The question is at which share of Si replaced by Ge the lattice parameter c of VW2Si6 (C2/m) reaches 4.6762 Å, within 0.0100 Å. We answer it with r2SCAN calculations in the unnamed code. Keep in mind that the calculations are available at 0, 33.3, 50, 83.3 and 100 % and at no other settings.

At 50 %, the result is 4.6050 Å. This falls short of the target, but the direction of change is not yet known. A run at 33.3 % gives 4.5653 Å. Fitting a straight line to the last two runs gives about 80 %. The nearest available setting, 83.3 %, yields 4.6773 Å. This falls inside the tolerance, so no further runs are needed. In total the search took three runs.